## Screening of films with (11-20) faces for a target electron affinity

The search concerned 11 films with (11-20) faces. An electron affinity of 3.985 eV, with a tolerance of 0.040 eV, was to be found, and the candidates were calculated one at a time at the PBE level with GPAW 26.7.0. The geometries used were obtained from a preceding relaxation with PBEsol. From earlier calculations, the following values of band gap are available for the candidates.

```
candidate         crystal structure    film  band gap (eV)
B2SbAs(11-20)                   R3m   8.9 Å            0.3
Zn2CdHgS4(11-20)               P3m1   3.9 Å            2.6
AlInSbAs(11-20)                 R3m   8.6 Å            0.9
Al2AsP(11-20)                   R3m  11.8 Å            1.1
In3Sb2P(11-20)                 P3m1   8.9 Å            1.0
MgZnO2(11-20)                  P3m1   9.8 Å            2.1
In2TeC(11-20)                   R3m   5.9 Å            0.3
CdSiAs2(11-20)                  R3m   8.2 Å            0.3
GeTe(11-20)                     R3m  10.4 Å            0.6
AlGa2As2P(11-20)               P3m1   4.0 Å            1.8
ZnBeS2(11-20)                   R3m   9.0 Å            2.7
```

The selection is guided by earlier results for films with (11-20) faces, in which a larger band gap mostly went with a smaller electron affinity.

A first calculation for In2TeC(11-20) gave 4.123 eV. Since the last result was too high, a candidate with a larger band gap was taken. For GeTe(11-20) (0.6 eV), 4.013 eV was obtained. The target of 3.985 eV is thus met within the tolerance, and the search is concluded after two runs.